Screening of crystals of three elements for a target formation energy

Calculations with PBE+U in VASP are performed on one candidate at a time to find which of 11 crystals of three elements has a formation energy of -2.143 eV/atom, within 0.100 eV/atom.

The mean atomic mass is already known for each candidate and is listed in the following table.

```
candidate  structure  mean atomic mass (u)
Co4OF6          Ccce                  33.2
SmGd2Rh9        R-3m                 115.9
Lu4Mn3O12     I4/mmm                  55.6
V2BeO4        P2_1/c                  25.0
Cs3FeO3       P2_1/c                  71.8
V3TlO8        P2_1/m                  40.4
Eu2MoB2         Pnma                  84.3
Gd2Ru2O7    I4_1/amd                  57.1
Fe5AgF12        Cmmm                  34.2
Eu4LuMg24      I-43m                  47.1
Eu2Ge4Sn3       Cmce                 105.6
```

Among crystals of three elements, a higher mean atomic mass has been found in earlier results to go mostly with a higher formation energy, and the selection was guided accordingly.

Calculation of V2BeO4 as the first candidate yields -2.697 eV/atom.

The result lies below the target. Accordingly, V3TlO8, whose mean atomic mass of 40.4 u is higher, is calculated next and gives -2.199 eV/atom.

This crystal is therefore the one that was sought, and the search was concluded after two runs.